Target: a mean nearest-neighbour distance of 2.1754 Å for Mg3CdO4 (Pm-3m), within 0.0020 Å. Setting: biaxial strain in the (110) plane. Method: PET-OMAD-S in UPET 0.3.1. The available settings are limited to -1, 0, +1 and +2 %.

The search opens with a run at 0 %. The result is 2.1980 Å.

−1 % comes next, because the value is too high and stretching a crystal usually moves its atoms apart. This run gives 2.1761 Å.

That falls within tolerance, which finishes the search in two runs.